I tried to determine the share of Mo replaced by W at which MoS2 (single layer) reaches an ionisation energy of 5.817 eV, allowing a deviation of 0.010 eV. All runs were done with PBE in GPAW 26.7.0. Before these calculations, I had relaxed the crystal structures with PBEsol. My calculations are limited to the settings 0, 25, 50, 75 and 100 %.

I began with a run at 100 %, which gave 5.695 eV. The starting setting was already at the limit of the range, and the value was too low, so only one direction was left to search. The run with 75 % gave 5.757 eV.

I drew a straight line through my last two results, which crosses the target near 51 %. The nearest setting available was 50 %, giving 5.816 eV. The result is within the tolerance, which ended the search after three runs.